# Matching a chosen volume per atom within crystals of space group Cm

Aim: find among 12 crystals of space group Cm one whose volume per atom is 17.308 Å³, within 0.800 Å³. Candidates are run one by one with LDA in CP2K. The mean atomic mass is available for all the candidates, as follows.

| candidate | mean atomic mass (u) |
|---|---|
| ScAlInN3 | 38 |
| MgZn2O3 | 34 |
| GaSn11 | 115 |
| ScAl4GaIn2N8 | 35 |
| Bi2Sb2Te2SeS3 | 109 |
| GaAlSb2 | 85 |
| GaSi11 | 32 |
| GaGe11 | 72 |
| Al7As2P3N2 | 33 |
| Cd5HgTe6 | 127 |
| GaAlN2 | 31 |
| Al2GaCd3Bi3Te3 | 123 |

Previous results suggest that, for crystals of space group Cm, the volume per atom is mostly larger where the mean atomic mass is higher. Candidates are picked with this in mind.

We begin with GaAlSb2. Its volume per atom is calculated as 28.073 Å³.

That is too high, so a crystal with a lower mean atomic mass is next: MgZn2O3, whose mean atomic mass is 34 u. It gives 11.599 Å³.

The value falls short, so we pick GaGe11, with a higher mean atomic mass of 72 u. Result: 17.930 Å³.

That matches the target of 17.308 Å³. Search closed after three runs.